Using PBE in VASP, we searched for the pressure at which the lattice parameter b of BaSrCoNiO5 (Pmmm) equalled 5.456 Å within 0.006 Å. The available settings were 0, 2, 4, 6 and 8 GPa, and no calculations were made between or beyond them.

The search started with a run at 0 GPa, which gave 5.579 Å. At this stage the value was too high. It is known that pressure usually shortens the lattice parameters. The search therefore continued with 4 GPa, and the result was 5.513 Å. Treating the last two results as lying on a straight line gave an estimate of about 7.5 GPa, so the next run was made at 8 GPa, yielding 5.457 Å. The result was close enough to 5.456 Å, within the tolerance, and the search stopped here.